### Screening crystals that contain carbon by density

The task is to find which of 11 crystals that contain carbon has a density of 3.636 g/cm³, to within 0.300 g/cm³. Calculations with PBE in the unnamed code give the density of one candidate at a time. The following table gives the known mean atomic mass of all candidates.

| candidate | mean atomic mass (u) |
|---|---|
| Si2GeC (Cm) | 35.2 |
| Si2SnC (Pmn2_1) | 46.7 |
| Ge11C (P3m1) | 67.6 |
| ZrTa2CN2 (Pm) | 82.2 |
| GePb4C3 (P3m1) | 117.2 |
| Hf4C3N (Pm-3m) | 95.5 |
| Si2GeC (Pmc2_1) | 35.2 |
| ZrHfCN (P1) | 73.9 |
| Si2GeSn3C4 (P1) | 53.3 |
| NbCr3C4 (Pmmm) | 37.1 |
| TaSi4Ge4C (Imm2) | 59.6 |

The choice follows a trend from earlier results for crystals that contain carbon: those with a higher mean atomic mass mostly have a higher density.

The first candidate is Ge11C, and its density is 5.125 g/cm³.

That is too high, so the next candidate has a lower mean atomic mass: TaSi4Ge4C, at 59.6 u. It gives 5.001 g/cm³.

To bring the result down, the next candidate is Si2GeSn3C4, whose mean atomic mass of 53.3 u is lower. It gives 5.676 g/cm³.

Against expectation, Si2GeSn3C4 lands further from the target. The mean atomic mass alone does not govern the result, so we keep searching. To bring the result down, the next candidate is Si2GeC (Cm), whose mean atomic mass of 35.2 u is lower. It gives 3.930 g/cm³.

The search therefore ends with this crystal, after four runs.